Suppose we need the ionisation energy of SnC (zinc blende) to be 5.15 eV, within 0.03 eV. Calculations with HSE06@PBE in GPAW tell us which thickness of a hydrogen-capped film with (110) faces achieves this. These calculations start from structures previously relaxed with PBE. Calculations are available only at the following settings: 3.6, 5.4, 7.2 and 9 Å.

Starting at 7.2 Å, the result is 5.04 eV. That falls short of the target. To learn which direction helps, we make a second run at 5.4 Å, which gives 5.17 eV. That is close enough to the target of 5.15 eV, and the search stops.